The aim is to find the pressure at which the mean nearest-neighbour distance of HfSe2 (P4_2/nmc) equals 2.6732 Å to within 0.0006 Å. Calculations were performed with PBE in CP2K. Calculations are available only at 0, 0.5, 1, 1.5 and 2 GPa.

The initial calculation at 1.5 GPa yields 2.6671 Å.

The value obtained so far is too low, and pressure usually brings the atoms closer together. The search therefore moved to 0.5 GPa, where the result is 2.6732 Å.

With this result inside the tolerance, the search is complete. It required two runs.